**Finding a crystal with a wanted minimum direct gap among crystals of space group P4_2/mnm that contain fluorine**

The question here is which of 8 crystals of space group P4_2/mnm that contain fluorine has a minimum direct gap of 7.00 eV, within 0.20 eV. We calculate the minimum direct gap one candidate at a time, with PBEsol in VASP.

Earlier calculations give the volume per atom of all candidates, collected in the following table.

| candidate | volume per atom (Å³) |
|---|---|
| Li2TiF6 | 10.63 |
| MnF2 | 12.86 |
| NiF2 | 10.93 |
| CoF2 | 11.32 |
| FeF2 | 11.83 |
| MgF2 | 10.89 |
| Li2PtF6 | 10.94 |
| ZnF2 | 11.66 |

The search draws on a trend seen in earlier results for crystals of space group P4_2/mnm that contain fluorine: a larger volume per atom mostly comes with a smaller minimum direct gap.

First up is ZnF2. The calculation gives a minimum direct gap of 3.35 eV. The result is below the target. Next is MgF2, whose volume per atom is smaller at 10.89 Å³, and it comes out at 6.92 eV. This crystal meets the target within the tolerance. The search took two runs in total.